For SrTiO3 (I4/mcm), I searched for the strain along [001] under uniaxial stress that gives a minimum direct gap of 1.87 eV within 0.01 eV, using PBEsol in VASP. Only -1.5, 0, +1.5 and +3 % can be run, and nothing in between.

At 0 % the result is 1.92 eV. The value is above target. To find the direction, a second run at +3 % gives 1.98 eV. A straight-line estimate through the last two runs gives about -2.5 %. Running the nearest setting, -1.5 %, yields 1.87 eV. This meets the target within the tolerance. Total: three runs.